# Searching among crystals that contain cadmium for a set value of Debye temperature

The question is which of 13 crystals that contain cadmium has a Debye temperature of 277.17 K, within 6.00 K. The Debye temperature is calculated one candidate at a time with PET-OMat-S in UPET 0.3.1.

Each candidate's mean atomic mass is already known. The table below shows these values.

| candidate | structure | mean atomic mass (u) |
|---|---|---|
| Mg3Zn2CdS6 | P3m1 | 42.4 |
| CdTe | zinc blende | 120.0 |
| CdCu3O4 | Pm-3m | 45.9 |
| MgCdHg3Se5 | Imm2 | 113.3 |
| Al4CdPt | R-3m | 69.2 |
| Zr2InCdNi | Cmmm | 93.7 |
| Cd3SeS2 | I-4m2 | 80.1 |
| Zn2CdTe3 | Cm | 104.3 |
| CdPbP2 | I-42d | 95.4 |
| CdPb2Se3 | Immm | 127.3 |
| CdNiTeSe | R3m | 94.4 |
| ZnCd3Se3S | R3m | 83.9 |
| CdHg5Te6 | Pm | 156.7 |

Earlier results indicate a rule for crystals that contain cadmium. Those with a higher mean atomic mass mostly show a lower Debye temperature. The search relies on this rule. The first candidate is CdNiTeSe. Its Debye temperature comes out as 131.11 K. The target is higher than this result. A candidate with a lower mean atomic mass is therefore chosen. CdCu3O4, at 45.9 u, gives 277.67 K. This crystal meets the requirement. The search ends after two runs.